### Finding a crystal of the required transverse speed of sound among crystals of two elements

The question is which of 14 crystals of two elements has a transverse speed of sound of 3.55 km/s, to within 0.10 km/s. The transverse speed of sound is calculated for one candidate at a time with PBEsol in ABINIT. Below, for each candidate, is its mean atomic mass, which is known beforehand.

```
candidate	structure	mean atomic mass (u)
ZnO	wurtzite	40.7
Li2Te	antifluorite	47.2
Li2O	antifluorite	10.0
MgSe	rock salt	51.6
AlRu	CsCl type	64.0
SnC	zinc blende	65.4
BaS	rock salt	84.7
MgS	rock salt	28.2
Si5Sn3	P-4m2	62.1
Hf4O	Pm-3m	146.0
VN	rock salt	32.5
ZrO2	P4_2/nmc	41.1
LiH	rock salt	4.0
SnTe	rock salt	123.2
```

Among crystals of two elements, a higher mean atomic mass has mostly gone with a lower transverse speed of sound in earlier results. The search uses this as a guide. Starting with VN: 5.20 km/s. That is too high, so a crystal with a higher mean atomic mass is next: SnC, whose mean atomic mass is 65.4 u. It gives 3.59 km/s. This crystal meets the target of 3.55 km/s, so no further candidates need checking.